The target is an effective hole mass of 0.81 mₑ, within 0.03 mₑ, among 10 crystals that contain boron. Each candidate is calculated separately with PBEsol in the unnamed plane-wave code.

The band gap of the candidates, taken from earlier calculations, is listed below.

| candidate | structure | band gap (eV) |
|---|---|---|
| GaB5P6 | P31m | 0.840 |
| Ga7BP8 | Pm | 0.918 |
| Sc3Al3GaB5N12 | P31m | 2.124 |
| BP | zinc blende | 1.114 |
| LiAgB2Te4 | I-4 | 1.357 |
| LiAgB2S4 | I-4 | 1.867 |
| Sc4InBN6 | P3m1 | 0.990 |
| AlGaBP3 | P3m1 | 0.772 |
| AlGa2BP4 | P3m1 | 0.631 |
| LiAgB2Se4 | I-4 | 1.787 |

Earlier results for crystals that contain boron show that those with a larger band gap mostly have a larger effective hole mass. This guides the choice.

1. First comes AlGa2BP4, which gives 0.31 mₑ.
2. The value is too low, so LiAgB2Te4 is tried next for its larger band gap of 1.357 eV. It gives 0.32 mₑ.
3. Too low. Moving to a larger band gap, the next candidate is Sc3Al3GaB5N12 (2.124 eV), which yields 0.95 mₑ.
4. Linear estimate from the last two results: a band gap of about 1.954 eV. Next is LiAgB2S4, nearest at 1.867 eV, giving 0.97 mₑ.
5. The result for LiAgB2S4 moved away from the target, against the rule of thumb, so the band gap is not all that counts. The search goes on. Since the last result is too high, tried LiAgB2Se4 (a smaller band gap, 1.787 eV) and got 0.80 mₑ.

This is the crystal that was looked for, and the search ends.